This section describes a search for the biaxial strain in the (001) plane that brings the in-plane stress of PbSe (rock salt) to 1.2 GPa, within a tolerance of 0.3 GPa. All runs used r2SCAN in VASP. The setting can take only the values -2, -1, +1 and +2 %, and no other values were available for the calculations.

The first run, at -2 %, gives -3.2 GPa. At this point the value is too low. It is known that more stretching needs more tensile stress. Following this, we chose -1 %, which gives -1.5 GPa.

A straight line through the last two runs reaches the target at about +0.6 %. The nearest available setting is +1 %, which gives 1.3 GPa. With this, the target of 1.2 GPa is met within the tolerance, and the search is finished after three runs.